Search for a specified electron affinity in sheets that contain sulfur

This section identifies which of 13 sheets that contain sulfur reaches an electron affinity of 3.9 eV to within 0.1 eV. Each candidate is calculated in turn with LDA in GPAW 26.7.0. All structures used here were relaxed beforehand with PBE+D3(BJ).

Earlier calculations provide the band gap of each candidate, listed as follows.

```json
[
  {"candidate": "ZrHf2TiS8", "form": "single layer", "band gap (eV)": 0.5},
  {"candidate": "Sb2S3", "form": "2 layers", "band gap (eV)": 0.4},
  {"candidate": "ZrS2", "form": "5 layers", "band gap (eV)": 0.6},
  {"candidate": "SiS2", "form": "2 layers", "band gap (eV)": 3.0},
  {"candidate": "TiS3", "form": "2 layers", "band gap (eV)": 0.1},
  {"candidate": "HfS3", "form": "single layer", "band gap (eV)": 0.9},
  {"candidate": "Hf4Se3S5", "form": "2 layers", "band gap (eV)": 0.6},
  {"candidate": "Hf3TiS8", "form": "2 layers", "band gap (eV)": 0.5},
  {"candidate": "HfSnS4", "form": "single layer", "band gap (eV)": 0.2},
  {"candidate": "ZrHf3S8", "form": "2 layers", "band gap (eV)": 0.9},
  {"candidate": "MoS2", "form": "single layer", "band gap (eV)": 1.8},
  {"candidate": "HfS2", "form": "parallel, S over Hf", "band gap (eV)": 0.8},
  {"candidate": "Hf3Se2S4", "form": "2 layers", "band gap (eV)": 0.5}
]
```

For sheets that contain sulfur, earlier results indicate that the electron affinity is mostly smaller where the band gap is larger. This trend guides the search.

1. Sb2S3 is calculated first and gives an electron affinity of 5.5 eV.
2. To lower the result, we select MoS2, with a larger band gap of 1.8 eV. Its value is 4.4 eV.
3. The value is too high. We therefore turn to SiS2, whose band gap is larger at 3.0 eV, and obtain 3.6 eV.

No untried candidate has a band gap in the interval from 1.8 eV to 3.0 eV, which is where the results and the search rule locate the wanted crystal. The search therefore stops here. The nearest result was that of SiS2, 3.6 eV.